Finding the biaxial strain in the (0001) plane that sets the mean nearest-neighbour distance of SiC (P6_3mc)

We look for the biaxial strain in the (0001) plane at which SiC (P6_3mc) has a mean nearest-neighbour distance of 1.9051 Å. A deviation of up to 0.0004 Å is accepted. Each run is a SevenNet-0 calculation with SevenNet 0.13.0. Runs are only possible at 0, +1.5, +3 and +4.5 %.

At +4.5 %, the first calculation gives 1.9063 Å. The last result is too high. The relevant physics is that stretching a crystal usually moves its atoms apart. +1.5 % lies on the side this suggests. Its result is 1.9039 Å.

A linear estimate from the last two points puts the target near +3.0 %. We run +3 %, the closest setting. It gives 1.9053 Å. The result falls within the tolerance. The search is done, with three runs in total.

The runs above are summed up in the next table. Rows follow the order of the runs.

| strain (%) | mean nearest-neighbour distance (Å) |
|---|---|
| 4.5 | 1.9063 |
| 1.5 | 1.9039 |
| 3 | 1.9053 |